The question for ScAs (rock salt) is at which share of As replaced by P its mean nearest-neighbour distance reaches 2.6288 Å, within 0.0040 Å. We are answering it with PBEsol calculations in VASP. For now, the set of settings we can run is limited to 0, 25, 50, 75 and 100 %.

The first run, at 0 %, gives 2.7087 Å. A value that is too high from the very end of the range narrows things down to one side. Our next run therefore used 25 %, and it returned 2.6889 Å.

We are heading the right way and need to go further, so the next run is at 50 %. It comes out at 2.6685 Å. Drawing a straight line through the last two results puts the target near 99 %. We ran the closest available setting, 100 %, and got 2.6272 Å. This meets the target of 2.6288 Å within the tolerance, and the search is finished.

Here are all the runs so far, in the order they were made.

\begin{tabular}{lr}
\hline
share replaced (\%) & mean nearest-neighbour distance (Å) \\
\hline
0 & 2.7087 \\
25 & 2.6889 \\
50 & 2.6685 \\
100 & 2.6272 \\
\hline
\end{tabular}